Aim of this experiment: find the biaxial strain in the (0001) plane that brings the density of MgZnO2 (R3m) to 4.191 g/cm³ (tolerance 0.009 g/cm³). Method: PET-MAD-S 1.6, as implemented in UPET. Each run must use one of the settings -1.6, -0.8, 0, +0.8 and +1.6 %. Other settings are not available.

The first run, at 0 %, gives 4.277 g/cm³. Known from physics: stretching a crystal usually lowers its density. With the current value too high, the search moves to +0.8 % and obtains 4.231 g/cm³. The last two runs, joined by a straight line, point to roughly +1.50 %. At +1.6 %, the nearest setting available, the result is 4.188 g/cm³. That is close enough to the target, and no further run is needed.